### How to find the biaxial strain in the (001) plane that gives ZnTe (zinc blende) a wanted band gap

Our question is simple to state: what biaxial strain in the (001) plane brings the band gap of ZnTe (zinc blende) to 0.80 eV, to within 0.01 eV? Calculations with PBE in VASP will tell us. Runs are available at -1.5, 0, +1.5 and +3 % and at no other settings.

Our starting point is 0 %, which gives 1.07 eV.

That is too high. With one run we cannot yet tell which way to go, so we try +3 % next and get 0.81 eV. This result is close enough to the target, so the search stops after two runs.